Target in-plane stress of TlPt2S3 (P-3m1): search over biaxial strain in the (0001) plane

Sought: the biaxial strain in the (0001) plane that gives TlPt2S3 (P-3m1) an in-plane stress of -0.655 GPa, within 0.100 GPa. All runs were made with SevenNet-l3i5 in SevenNet. No settings other than -1.5, -0.75, +0.75 and +1.5 % were considered in the calculations.

At -1.5 %, the first run yields -1.435 GPa. The next run used +0.75 %, which gave 0.706 GPa. This setting was chosen on the side indicated by physics, since more stretching needs more tensile stress and the preceding value was too low.

A straight line through the last two runs reaches the target at about -0.68 %. The nearest available setting is -0.75 %, which gives -0.710 GPa. The deviation from the target is within the tolerance. The search was therefore closed.